We look for a crystal among 12 films with (100) faces whose ionisation energy is 5.125 eV, to within 0.100 eV. Each candidate is calculated in turn with PBE, using CP2K 2026.2. Structural relaxation had been done separately, with PBEsol, prior to the calculations reported here.

For each candidate, the band gap is already known from previous calculations. The values are:

```
candidate         crystal structure    film  band gap (eV)
Sn2Pb3Te4Se(100)               I4mm   8.9 Å            0.5
AlInO3(100)                    C2/m  18.9 Å            2.6
TiO2(100)                    rutile   6.9 Å            2.1
Si2GeC(100)                  Pmn2_1   8.5 Å            0.4
YTaO4(100)                     P2_1   5.1 Å            3.0
Ga3In2As5(100)                   C2  18.5 Å            0.9
TiAg4S4(100)                  I-42m  11.8 Å            0.9
Zn5Te4Se(100)                   I-4  18.9 Å            1.2
YSc4N5(100)                    C2/m  18.6 Å            0.3
AgBiTeO(100)                 P4/nmm   4.1 Å            0.5
GeSnO4(100)                    Cmmm   9.7 Å            0.5
Sr2TiSnO6(100)                 I4/m   5.6 Å            3.1
```

Earlier results for films with (100) faces show that those with a larger band gap mostly have a higher ionisation energy. This guides the choice of the next candidate.

The search begins with Si2GeC(100). Its calculated ionisation energy is 4.902 eV.

The result lies below the target. We therefore move to a larger band gap and calculate Sn2Pb3Te4Se(100) (0.5 eV), which yields 4.512 eV.

For Sn2Pb3Te4Se(100) the value moved the wrong way, which shows that the band gap is not the only factor. The search continues from here. Since the value is too low, the next candidate is Ga3In2As5(100), with a larger band gap of 0.9 eV. Its result is 4.699 eV.

A straight line through the last two results places the target at a band gap of about 1.8 eV. The closest remaining candidate is TiO2(100) (2.1 eV), which gives 7.771 eV.

Following a straight line through the last two results, the target should lie near a band gap of 1.1 eV. The closest remaining candidate, Zn5Te4Se(100) at 1.2 eV, gives 5.178 eV.

Since this is within the tolerance of the target, no further crystals need to be examined.